# Target band gap within a group of crystals that contain caesium

Target: a band gap of 4.286 eV, within 0.200 eV. Candidates: 11 crystals that contain caesium. Each is calculated in turn with PBE0@PBE in GPAW. Geometries were not relaxed here. They were taken from a relaxation with PBE. Known mean atomic mass for each candidate:

| candidate | structure | mean atomic mass (u) |
|---|---|---|
| CsK3I2Br2 | I4/mmm | 83.0 |
| Cs2NaInCl6 | Fm-3m | 61.6 |
| Cs2NaLaF6 | Fm-3m | 54.2 |
| Cs3TlPb4Br12 | Pm | 119.5 |
| CsBr | CsCl type | 106.4 |
| Cs2NaYCl6 | Fm-3m | 59.0 |
| Cs4PdPtF12 | R-3m | 59.0 |
| Cs6TeSF2 | Fm-3m | 99.5 |
| CsClO4 | F-43m | 38.7 |
| CsLiTa2O6 | R3m | 59.8 |
| CsLuS2 | R-3m | 93.0 |

For crystals that contain caesium, earlier results indicate that the band gap is mostly smaller where the mean atomic mass is higher. The search uses this to decide which candidate to try. Starting with Cs2NaLaF6 gives a band gap of 9.364 eV. Too high, so the search moves to a higher mean atomic mass. Cs3TlPb4Br12 has 119.5 u and gives 4.368 eV. This is the one that was looked for, with the target of 4.286 eV met.